Using the unnamed code with PBEsol, we vary the thickness of a film with (11-20) faces for KSrCO3F (P-6m2) until its ionisation energy comes to 5.471 eV, within 0.010 eV. Only the settings 5.2, 7.8, 10.5 and 13.1 Å can be computed, and the search is restricted to them.

A first run at 10.5 Å yields 5.508 eV. This is too high, and one run does not show which way to go. A second run at 5.2 Å gives 5.308 eV.

The target sits between the runs at 5.2 Å and 10.5 Å. At 7.8 Å, between them, the value is 5.467 eV. The result is close enough to 5.471 eV, and no further runs are needed.